The aim is the strain along [1-100] under uniaxial stress at which the mean nearest-neighbour distance of TiB2 (P6/mmm) comes to 1.9624 Å, within 0.0010 Å. The runs use r2SCAN in the unnamed plane-wave code. No setting other than -2.4, -1.2, 0, +1.2 and +2.4 % can be run.

The search starts at 0 %, which gives 1.9564 Å.
So far the result is too low. Because stretching a crystal usually moves its atoms apart, the search moves to +2.4 %. The result there is 1.9631 Å.
That result meets the target of 1.9624 Å within the tolerance. The search stops after two runs.